Which pressure gives BP (zinc blende) a band gap of 1.03 eV, allowing 0.01 eV? The answer comes from calculations with PBEsol, run in Quantum ESPRESSO. Runs can only be done at 0, 3, 6 and 12 GPa. Nothing in between is available.

The first run, at 0 GPa, gives 1.12 eV.

With the first run at an extreme setting giving too high a value, there was only one way to go, and 6 GPa was run next, giving 1.07 eV.

Joining the last two results by a straight line gives about 10.8 GPa for the target. At 12 GPa, the nearest setting, the result is 1.03 eV.

This lies within the tolerance, and the search ends.